Lattice parameter a of La2Zr2O7 (Fd-3m) as a function of share of La replaced by Lu

The target is a lattice parameter a of 10.4755 Å for La2Zr2O7 (Fd-3m), within 0.0200 Å. The setting to vary is the share of La replaced by Lu. Each run uses SevenNet-l3i5 in SevenNet 0.13.0. Runs are possible only at 0, 25, 50, 75 and 100 %.

We begin at 25 % and get 10.7938 Å. Too high, and one run gives no direction. A second run follows at 75 %. It gives 10.5795 Å. From the last two runs, a straight line puts the target at about 99 %. The nearest setting is 100 %. There we get 10.4616 Å. The value lies within the tolerance, so we stop.